The strain along [010] under uniaxial stress at which Mg2Zn3CdO6 (Cm) reaches a given band gap

For Mg2Zn3CdO6 (Cm), which strain along [010] under uniaxial stress gives a band gap of 1.197 eV, within 0.006 eV? Each run is a PBEsol calculation in VASP 6.6.1. Only the following settings are available: -3, -1.5, 0, +1.5 and +3 %.

First run: 0 %, giving 1.136 eV. A second run is needed to find the direction, since the value is too low. At -3 % it gives 1.069 eV.

The last two runs define a straight line. It hits the target near +2.7 %. The run at +3 %, the nearest setting, gives 1.194 eV. The result is close enough to the target 1.197 eV. No further run is needed.

The table lists all runs described above, in the order they were made.

| strain (%) | band gap (eV) |
|---|---|
| 0 | 1.136 |
| -3 | 1.069 |
| 3 | 1.194 |